**Selecting crystals that contain silicon by their minimum direct gap**

We looked for a minimum direct gap of 1.13 eV, within 0.20 eV, among 13 crystals that contain silicon. One candidate at a time was calculated with PW91 in SIESTA.

Previous calculations give the mean nearest-neighbour distance of all candidates. They are summarised in the table that follows.

| candidate | structure | mean nearest-neighbour distance (Å) |
|---|---|---|
| ZnSiO3 | C2/m | 1.7824 |
| ZrSiO4 | F-43m | 1.6962 |
| Si3Ge5 | P-43m | 2.4506 |
| SiC | zinc blende | 1.9068 |
| Si3GeO8 | P-4 | 1.6582 |
| Si3Sn | P-4m2 | 2.4702 |
| Si2CN4 | Aea2 | 1.5117 |
| Si2Ge | P-3m1 | 2.3937 |
| SiO2 | P6_3/mmc | 1.6261 |
| HfNiSi | half-Heusler | 2.5087 |
| SiO2 | P3_221 | 1.6381 |
| Si2GeO6 | C222 | 1.6493 |
| TiSi2O6 | C222 | 1.6584 |

For crystals that contain silicon, earlier results indicate that the minimum direct gap is mostly smaller where the mean nearest-neighbour distance is larger. The choice of candidates follows this trend.

We started with Si2CN4, which gave 4.17 eV. The value was too high. The next candidate, SiC, has a larger mean nearest-neighbour distance of 1.9068 Å, and it gave 4.55 eV. Contrary to the rule of thumb, SiC moved the result away from the target. Factors other than the mean nearest-neighbour distance must also play a part. Since the value was above the target, we chose a crystal with a larger mean nearest-neighbour distance. The choice was HfNiSi, at 2.5087 Å, which gave 1.18 eV. It is therefore the crystal that was looked for. The search required three runs.